We ask at which share of Br replaced by I the mean nearest-neighbour distance of CsBr (CsCl type) reaches 3.9676 Å, within 0.0100 Å. PBE calculations in VASP answer this. Calculations are available only at 0, 25, 50, 75 and 100 %.

We start at 75 %. This gives 3.9929 Å. The result is too high. To find the direction, we run at 25 % and obtain 3.8745 Å. Runs at 25 % and 75 % bracket the target. We try 50 %, between them, and obtain 3.9370 Å. Results for 50 % and 75 % enclose the target of 3.9676 Å. These settings are neighbours, and both miss the tolerance. The best result is 3.9929 Å, for 75 %. Interpolating linearly gives an estimate of about 64 %.